**The mean nearest-neighbour distance of BeS (wurtzite) and the pressure needed to reach a given value**

The question for BeS (wurtzite) is this: at which pressure does its mean nearest-neighbour distance come to 2.00 Å, within 0.01 Å? Calculations with PBE in VASP 6.6.1 will tell us. In answering this, we are restricted to the settings at which a run can be made, namely 0, 5, 10 and 20 GPa.

The search opens with a run at 0 GPa, which gives 2.11 Å. To correct a value that is too high, we use the fact that pressure usually brings the atoms closer together. It points to 5 GPa as the next setting, for which we find 2.08 Å. The straight line through the two most recent runs crosses the target at about 18.3 GPa. Taking the closest available setting, 20 GPa, we find 2.00 Å. That falls within the tolerance, so no further runs are needed, and the search is complete after three runs.

All of the runs described above appear in the table below, which keeps them in the order in which they were made.

| pressure (GPa) | mean nearest-neighbour distance (Å) |
|---|---|
| 0 | 2.11 |
| 5 | 2.08 |
| 20 | 2.00 |